### Which strain along [1-100] under uniaxial stress brings BN (P6_3/mmc) to the wanted band gap?

At which strain along [1-100] under uniaxial stress does the band gap of BN (P6_3/mmc) come to 5.12 eV, within 0.01 eV? We run G0W0@PBE calculations in VASP to find out. We relax the crystal structures with rev-vdW-DF2 before these calculations. At present the workflow accepts just the settings -1, 0, +1 and +2 %.

We start at 0 % and get 5.08 eV. Too low so far. To learn which way to go, we add a run at +1 %, which gives 5.02 eV.

Drawing a straight line through the last two results, we expect the target at about -0.7 %. The closest setting we can use is -1 %, which gives 5.12 eV. The result matches 5.12 eV within the tolerance, and the search stops after three runs.